Using LDA in CP2K 2026.2, we calculate the electron affinity of 13 sheets that contain chlorine one by one until one reaches 3.2 eV within 0.1 eV.

For each candidate, the band gap from earlier calculations is listed below.

\begin{tabular}{lrr}
\hline
candidate & form & band gap (eV) \\
\hline
CdCl2 & 3 layers & 3.372 \\
BiSbCl6 & single layer & 2.724 \\
InCl3 & single layer & 3.862 \\
CrCl3 & single layer & 1.690 \\
TiPbI3Cl3 & single layer & 1.218 \\
ZrCl2 & single layer & 0.540 \\
MgZnCl4 & single layer & 4.738 \\
AlClO & 2 layers & 5.904 \\
CdBiClO2 & 2 layers & 2.953 \\
BiClO & 2 layers & 2.405 \\
MgCl2 & 3 layers & 5.164 \\
Mg2ZnCl6 & single layer & 5.200 \\
MgCdCl4 & 2 layers & 3.995 \\
\hline
\end{tabular}

For sheets that contain chlorine, earlier results link a larger band gap mostly to a smaller electron affinity. The next candidate is chosen accordingly.

The first calculation, for CdBiClO2, gives 4.2 eV.

This is too high, so next is a crystal with a larger band gap: MgZnCl4, with 4.738 eV. It gives 3.4 eV.

The last two results, joined by a straight line, point to a band gap near 5.184 eV. Among those left, Mg2ZnCl6 at 5.200 eV is closest, and it gives 3.2 eV.

The target of 3.2 eV is met, and the search ends with this crystal.